We sought the biaxial strain in the (0001) plane at which WN (WC type) had a density of 15.90 g/cm³, within 0.03 g/cm³, and answered the question with LDA in SIESTA. Calculations could be performed at 0, +1, +2 and +3 %, and at these settings alone.

The search began at +1 %, where the value came out at 16.30 g/cm³.
Because stretching a crystal usually lowers its density, and the value up to this point was too high, +2 % was taken as the next setting. It yielded 16.10 g/cm³.
The last two runs, joined by a straight line, pointed to about +3.0 %. The next run was therefore made at +3 %, the nearest setting available, and gave 15.89 g/cm³.
With this value inside the tolerance, the search was complete after three runs.

All calculations mentioned in this section appear below, listed in the sequence in which they were run.

```
strain (%)  density (g/cm³)
1                     16.30
2                     16.10
3                     15.89
```